Which biaxial strain in the (001) plane gives CsSnI2Br (P4/mmm) the required density

We search for the biaxial strain in the (001) plane that brings the density of CsSnI2Br (P4/mmm) to 4.55 g/cm³ within 0.01 g/cm³, using LDA in GPAW 26.7.0. We can run calculations only at 0, +0.8, +1.6 and +2.4 %.

We start at 0 % and obtain 4.67 g/cm³.

The current result is too high, and stretching a crystal usually lowers its density. The search therefore tries +1.6 % next and obtains 4.55 g/cm³. That meets the target of 4.55 g/cm³ within the tolerance, and the search stops.